My aim was to find the biaxial strain in the (001) plane for which the electronic permittivity of Na2HgO2 (I4/mmm) comes to 3.546 with an accuracy of 0.005. I did this with PBE in Quantum ESPRESSO. My calculations are limited to the settings 0, +0.8, +1.6 and +2.4 %.

The first calculation was at 0 %, and the result was 3.609. Since I had started at one end of the range and the result was too high, I could only move in one direction. I chose +0.8 % next, and it gave 3.576. A linear estimate from the last two runs put the target at about +1.53 %. I could not use that value exactly, so I ran +1.6 % instead and obtained 3.544. Since this lies within the tolerance, I took it as the final result and stopped.

The runs I made, listed in the same order as I did them, are shown in this table.

```
strain (%)  electronic relative permittivity
0                                      3.609
0.8                                    3.576
1.6                                    3.544
```